Matching a target degree of spin polarisation near the Fermi level within crystals that contain titanium

A crystal is sought among 11 crystals that contain titanium whose degree of spin polarisation near the Fermi level lies within 3 % of 45 %. The candidates are calculated in turn with PW91, run in SIESTA 5.4.2. The structures were not relaxed with the method used here but were obtained earlier with PBE. The mean atomic mass of each candidate is known beforehand. The values are:

```
candidate	mean atomic mass (u)
La2TiFeO6 (P4/mmm)	47.75
TiNbO4 (I-4m2)	34.13
TiTaO4 (I-4m2)	48.80
TiCoCu2 (Pmmm)	58.47
BaHfTi2O6 (R32)	50.75
TiCrCo4 (F-43m)	55.93
TiVO4 (Cmmm)	27.13
TiTaPb2O6 (P4/mmm)	73.92
HfTi2PbO6 (R32)	57.74
Ti2CrN3 (Immm)	31.63
TiMnCo2 (Heusler)	55.17
```

For crystals that contain titanium, earlier results suggest that a higher mean atomic mass usually comes with a lower degree of spin polarisation near the Fermi level, so the choice follows that trend. For TiTaPb2O6, chosen first, the result is 15 %. A candidate with a lower mean atomic mass should bring the value up. The next one is TiCoCu2, whose mean atomic mass is 58.47 u, and it gives 21 %. The last value is too low. Choosing a lower mean atomic mass leads to La2TiFeO6, with a mean atomic mass of 47.75 u, which gives 45 %. This crystal is the one sought, and the search ends.